Finding a crystal with a required formation energy among crystals of space group P2/c

Here we search 13 crystals of space group P2/c for one with a formation energy of -2.301 eV/atom, accepting a deviation of 0.100 eV/atom. The calculations, made one candidate at a time, use r2SCAN in VASP.

We start from earlier calculations, which provide the mean nearest-neighbour distance of each candidate. The following table summarizes them.

```
candidate    mean nearest-neighbour distance (Å)
TiMoGe4                                   2.5872
TiAl4Mo                                   2.7106
SiGeSn2                                   2.5727
LuNbO4                                    1.9614
NiWO4                                     1.8828
ZnOsO4                                    1.9038
AlAgTe2O8                                 1.9086
Ca2Mg4Se3S3                               2.6715
Hf2N2O                                    2.0780
WGeO4                                     1.8601
LiAuTe4                                   2.7109
LuTaO4                                    1.9716
HfTiO                                     2.1971
```

For crystals of space group P2/c, earlier results suggest a simple rule: where the mean nearest-neighbour distance is larger, the formation energy is mostly higher as well. We let this rule guide the search.

For the first run we choose Hf2N2O, and obtain -2.489 eV/atom. Since the value is too low, the next candidate should have a larger mean nearest-neighbour distance. We take SiGeSn2 (2.5727 Å) and find 0.192 eV/atom. From a straight line through the last two results we estimate a mean nearest-neighbour distance of about 2.1127 Å. The best match among the remaining crystals is HfTiO (2.1971 Å), for which we find -1.928 eV/atom. After three runs, the search can be brought to a close. The results so far, read together with the guiding rule, place the mean nearest-neighbour distance of the wanted crystal between 2.0780 Å and 2.1971 Å. None of the candidates not yet tried lies in this interval. The nearest value obtained was that of Hf2N2O, at -2.489 eV/atom.